Finding the biaxial strain in the (0001) plane that gives YBiTe3 (R3m) a chosen mean nearest-neighbour distance

Let me now determine at which biaxial strain in the (0001) plane the mean nearest-neighbour distance of YBiTe3 (R3m) equals 3.0357 Å to within 0.0009 Å. I calculate it with MACE-MPA-0+D3(BJ), running MACE. Keep in mind that the only settings I am able to compute are -0.8, 0, +0.8 and +1.6 %.

At −0.8 % I obtain 3.0301 Å. The current result is too low. I use the fact that stretching a crystal usually moves its atoms apart, so +0.8 % is the natural next step. It gives 3.0424 Å. A straight line through the last two runs reaches the target at about −0.07 %. The nearest setting available is 0 %, which gives 3.0362 Å. The result lies within the tolerance of the target, so I am done after three runs.